### Locating a prescribed effective electron mass among crystals that contain selenium

Target: an effective electron mass of 0.43 mₑ within 0.01 mₑ. Candidates: 11 crystals that contain selenium. Calculations: PBE+D4, CP2K, one at a time.

The minimum direct gap of each candidate is known from earlier calculations:

| candidate | structure | minimum direct gap (eV) |
|---|---|---|
| GaInSe2 | P6_3mc | 0.367 |
| MgZnSe2 | R3m | 1.537 |
| ZnCdTeSe | Pmm2 | 0.593 |
| Li4SeS | R-3m | 3.616 |
| CdSe | wurtzite | 0.601 |
| Sr2SeSO2 | Cc | 1.082 |
| Al4TeSeS2 | R3m | 1.128 |
| Li2Se | antifluorite | 3.490 |
| Li2CdSiSe4 | I-4 | 2.448 |
| Cd5Se2S3 | R3m | 0.640 |
| Sb4TeSeS2I4 | Pm | 1.067 |

Earlier results for crystals that contain selenium show that those with a larger minimum direct gap mostly have a larger effective electron mass. This guides the choice among the candidates. Starting with Sb4TeSeS2I4, the effective electron mass comes out as 0.31 mₑ. Too low, so a crystal with a larger minimum direct gap is next: Al4TeSeS2, with minimum direct gap 1.128 eV. It gives 0.41 mₑ. Below the target, so the choice moves to a larger minimum direct gap. MgZnSe2 (1.537 eV) gives 0.12 mₑ. Result for MgZnSe2: further from the target, against expectation from minimum direct gap. The search continues nonetheless. Since the last result is too low, the next candidate has a larger minimum direct gap: Li2Se, at 3.490 eV, giving 0.37 mₑ. Since the last result is too low, the next candidate has a larger minimum direct gap: Li4SeS, at 3.616 eV, giving 0.43 mₑ. This meets the target of 0.43 mₑ, so the search ends with this crystal.